Target for ZnSe (zinc blende): a transverse strain of 0.7 %, within 0.1 %. I change the strain along [110] under uniaxial stress and calculate each setting with MACE-MPA-0 in MACE. Runs are possible at -2.4, -1.2, +1.2 and +2.4 % and at no other setting.

Starting at −1.2 %, I get 0.3 %. The current value is too low, and a crystal that is stretched in one direction usually shrinks across it. That points me to −2.4 %, which came out at 0.7 %. That matches 0.7 % within tolerance. Done.